The question here is simple: which biaxial strain in the (001) plane gives Ti6AlNi (Pm-3) a mean nearest-neighbour distance of 2.5050 Å, to within 0.0010 Å? We answer it step by step with r2SCAN calculations in the unnamed plane-wave code. Runs are possible at -1, -0.5, 0, +0.5 and +1 %, and at no other settings in between or beyond these.

At 0 %, the first run comes out at 2.5118 Å.
So far the value is too high. Since stretching a crystal usually moves its atoms apart, the next setting to try is −0.5 %, which gives 2.5047 Å.
That is close enough to the target of 2.5050 Å, and we can stop.
For the record, interpolation between the runs puts exactly 2.5050 Å at about −0.479 %.